Which of 10 crystals that contain calcium has a maximum zone-centre phonon frequency without LO shift of 229 cm⁻¹ within 20 cm⁻¹ is determined by PBE calculations in VASP, one candidate at a time.

The table lists the volume per atom of the candidates, taken from earlier calculations.

```
candidate  structure  volume per atom (Å³)
CaSi            Cmcm                  23.8
SrCaSi          Pnma                  30.4
Ca2ZrPbO6     P4/mmm                  14.7
CaCdSn2       P4/mmm                  26.2
CaCdAsBr        Pmm2                  36.5
CaSeO4        I4_1/a                  13.0
CaWO4         I4_1/a                  13.6
BaCaZr2O6       Cmmm                  14.5
K2Ca2BiAs       P4mm                  37.8
Ca4TeCI2        C2/m                  30.1
```

The choice is guided by earlier results for crystals that contain calcium: where the volume per atom is larger, the maximum zone-centre phonon frequency without LO shift is mostly lower.

The maximum zone-centre phonon frequency without LO shift of Ca4TeCI2, the first candidate, comes out as 425 cm⁻¹. Since the value exceeds the target, K2Ca2BiAs follows, with a larger volume per atom (37.8 Å³) and a result of 198 cm⁻¹. By a straight line through the two latest results, the target lies near a volume per atom of 36.7 Å³. CaCdAsBr, at 36.5 Å³, is nearest and gives 235 cm⁻¹. The result is within tolerance, and the search ends with this crystal after three runs.